Among 9 crystals of space group Pm, I searched for one whose density of states near the Fermi level is 0.29 states/eV per atom to within 0.01 states/eV per atom. Each candidate was calculated separately with LDA in SIESTA 5.4.2. Structural relaxation was done separately, with PBE+D3(BJ), before these runs. Below, each candidate is shown with its mean atomic mass, known in advance.

| candidate | mean atomic mass (u) |
|---|---|
| VSnSe2S2 | 65.3 |
| ZrHfTe2S2 | 98.2 |
| GaAgSeS | 72.2 |
| TaMoS4 | 67.5 |
| ZrHfTe2Se2 | 113.8 |
| NbVS4 | 45.3 |
| HfTaTe2Se2 | 128.8 |
| TiSnSe3S | 72.6 |
| Hf2Te3S3 | 104.5 |

Earlier results for crystals of space group Pm show that those with a higher mean atomic mass mostly have a lower density of states near the Fermi level. I use this to guide the choice.

I began with GaAgSeS, whose density of states near the Fermi level I calculated as 0.36 states/eV per atom. To bring the value down, I picked TiSnSe3S, with a higher mean atomic mass (72.6 u), and got 0.29 states/eV per atom. With this result inside the tolerance, I have found the crystal, after two runs.